### A search among films that contain sulfur for a given electron affinity

Which of 12 films that contain sulfur has an electron affinity of 4.2 eV, within 0.1 eV? The electron affinity is calculated with PBE in VASP, one candidate at a time.

Earlier calculations give the band gap of each candidate, listed below.

| candidate | crystal structure | film | band gap (eV) |
|---|---|---|---|
| Mg2TeS(001) | – | 12 Å, S at the surface | 1.08 |
| Li2S(111) | antifluorite | 9.9 Å | 3.58 |
| PbS(10-10) | P6_3mc | 14.2 Å | 0.65 |
| TaAgS3(110) | Cmcm | 9.9 Å | 0.24 |
| CdPb3S4(11-20) | R-3m | 8.3 Å | 1.65 |
| ZnCd2S3(11-20) | P3m1 | 4.1 Å | 2.28 |
| BaSeS(010) | Cc | 9.8 Å | 1.28 |
| Ge5Te3SeS(010) | Cm | 8.2 Å | 0.85 |
| NaBiSeS(11-20) | R3m | 4.1 Å | 2.14 |
| ZnS(11-20) | R3m | 7.7 Å | 2.54 |
| K2TaAgS4(010) | Fddd | 16.9 Å | 1.84 |
| MnZnSO(11-20) | P3m1 | 5.5 Å | 0.66 |

Earlier results for films that contain sulfur show that those with a larger band gap mostly have a smaller electron affinity. This guides the choice of candidates.

First, TaAgS3(110) is calculated. Its electron affinity is 5.3 eV. To bring the value down, BaSeS(010) is chosen for its larger band gap of 1.28 eV. It yields 3.1 eV. A linear estimate from the last two results points to a band gap near 0.76 eV. The closest remaining candidate is Ge5Te3SeS(010), at 0.85 eV, with 4.0 eV. The last two results, on a straight line, place the target near a band gap of 0.75 eV. We take MnZnSO(11-20), the closest of the rest at 0.66 eV, and obtain 3.9 eV. Contrary to the rule of thumb, MnZnSO(11-20) lies further from the target than the previous candidate. The band gap evidently does not decide the outcome alone, and the search goes on. Since the value is below the target, the next candidate has a smaller band gap: PbS(10-10) at 0.65 eV, giving 4.2 eV. This crystal fits the requirement within the tolerance, which completes the search after five runs.